Among 9 crystals that contain gallium, we seek one whose effective electron mass is 0.04 mₑ, within 0.01 mₑ. Calculations with PBEsol+D3(BJ) in GPAW 26.7.0 check the candidates one at a time.

For each candidate, the band gap comes from earlier calculations. They are listed here.

| candidate | structure | band gap (eV) |
|---|---|---|
| AlGa2N3 | Cmc2_1 | 2.6 |
| AlGa2Sb3 | P3m1 | 0.5 |
| AlGa2B3As3N3 | P-62m | 0.5 |
| Ga3SbAsP | Pmm2 | 0.3 |
| GaAl3N4 | P-4m2 | 3.2 |
| Al2GaB3As3N3 | P-62m | 0.4 |
| GaP | zinc blende | 1.5 |
| Ga2SeS | P6_3mc | 1.0 |
| LiGaC | half-Heusler | 0.9 |

Earlier results for crystals that contain gallium show a pattern. Those with a larger band gap mostly have a larger effective electron mass. This guides the choice of the next candidate. We start with AlGa2B3As3N3. The result is 0.28 mₑ. To bring the value down, we need a smaller band gap. Ga3SbAsP has 0.3 eV and gives 0.04 mₑ. That matches the target of 0.04 mₑ. The search ends here, after two runs.